Finding the biaxial strain in the (001) plane that gives GeSn3Se3S5 (Pm) a chosen mean nearest-neighbour distance

At which biaxial strain in the (001) plane does the mean nearest-neighbour distance of GeSn3Se3S5 (Pm) come to 2.556 Å, within 0.001 Å? Calculations with PET-MAD-S 1.6+D3(BJ) in UPET answer this. Runs are available only at the following settings: -0.8, 0, +0.8 and +1.6 %.

The search starts at +1.6 %, which gives 2.564 Å.

So far the result is too high. It is known that stretching a crystal usually moves its atoms apart, which points the search toward +0.8 %. That run gives 2.556 Å. That falls within the tolerance, which completes the search in two runs.